Target: a Debye temperature of 243.99 K for Li3TlTe3 (Pm-3m), within 4.00 K. Setting varied: share of Te replaced by Se. Method: PET-MAD-S 1.6 in UPET. Only the settings 0, 33.3, 66.7 and 100 % can be used here, so any value in between has to be judged from these runs.

The first run, at 66.7 %, gives 219.12 K.

Too low. One run is not enough to know which way to go, so the next run is at 100 %. It gives 246.26 K.

That meets the target: at 100 % the value is 246.26 K.